Exercise: which of 11 crystals that contain tin has a band gap of 0.53 eV, within 0.05 eV? The band gap is calculated with LDA in VASP, one candidate at a time.

The table lists the known mean atomic mass of each candidate.

\begin{tabular}{lrr}
\hline
candidate & structure & mean atomic mass (u) \\
\hline
SnSe & CsCl type & 99 \\
SnO & Pmn2\_1 & 67 \\
SnS2 & CdI2 type & 61 \\
CoSn2 & I4/mcm & 99 \\
Co3Sn2S2 & R-3m & 68 \\
Sn4SeS3 & Pm & 81 \\
SnO2 & Pnnm & 50 \\
AuSn & NiAs type & 158 \\
SnO & P4/nmm & 67 \\
Cu2ZnSnS4 & I-4 & 55 \\
ZnSnP2 & I-42d & 62 \\
\hline
\end{tabular}

What do earlier results tell us? For crystals that contain tin, the band gap is mostly smaller when the mean atomic mass is higher. We pick candidates with this in mind. For ZnSnP2, the first candidate, we get 0.84 eV. The value exceeds the target. Next is Sn4SeS3, with a higher mean atomic mass, namely 81 u. The calculation gives 0.56 eV. This crystal is the one we were looking for.